The aim was to find the pressure at which the density of CrMo3CN3 (Pm) reached 8.560 g/cm³, within 0.007 g/cm³. Each run was an SCAN calculation in VASP 6.6.1. The calculations could be set up only at the following settings: 0, 1.5, 3 and 6 GPa.

A first run was made at 0 GPa, giving 8.494 g/cm³. The last value was too low. The next setting, 3 GPa, was taken from the side indicated by the fact that pressure raises the density, and the run gave 8.563 g/cm³.

Since this lay within the tolerance, the search was complete. Interpolating between the runs put exactly 8.560 g/cm³ at about 2.87 GPa.